## Finding the biaxial strain in the (0001) plane that gives ZnS (wurtzite) a chosen mean nearest-neighbour distance

Goal: a mean nearest-neighbour distance of 2.3407 Å for ZnS (wurtzite), within 0.0010 Å, by choosing the biaxial strain in the (0001) plane. Method: Stillinger-Weber, run in LAMMPS. Only the settings -3, -2, -1 and 0 % are open to us.

We begin at -1 %. The result is 2.3312 Å. So far the value is too low. We know that stretching a crystal usually moves its atoms apart. The search therefore moves to 0 %. The result is 2.3408 Å. This falls within the tolerance. No further runs are needed. An interpolation between runs places exactly 2.3407 Å at about -0.01 %.